We calculate the effective hole mass of 9 crystals of four elements one after the other with r2SCAN in GPAW 26.7.0, until a value lies within 0.030 mₑ of 0.948 mₑ. Lattice parameters and atomic positions were fixed at the values from a PBEsol relaxation.

The candidates and their band gaps, as obtained in earlier calculations, are as follows.

| candidate | structure | band gap (eV) |
|---|---|---|
| B4SbAsP2 | Pmm2 | 0.776 |
| AlGaIn4P6 | Cm | 1.498 |
| LaYH2O4 | Pm | 4.492 |
| Mg3Zn2CdS6 | P3m1 | 2.558 |
| Al2InAs2P | I-4m2 | 1.714 |
| Al2Ga4As5P | Cm | 1.467 |
| Pb4TeSeS2 | P3m1 | 1.114 |
| Al2GaInSb4 | Pm | 0.581 |
| ZnAl4CdO8 | F-43m | 3.881 |

Among crystals of four elements, a larger band gap has mostly gone with a larger effective hole mass in earlier results, and the search uses this as a guide. The first candidate is B4SbAsP2, with an effective hole mass of 0.254 mₑ. Too low. Next is Mg3Zn2CdS6, whose band gap is larger at 2.558 eV. Result: 0.659 mₑ. A straight line through the last two results puts the target at a band gap of about 3.830 eV. Of the remaining crystals, ZnAl4CdO8 comes nearest (3.881 eV) and gives 0.940 mₑ. This value matches the target of 0.948 mₑ within the tolerance, so the search ends with this crystal.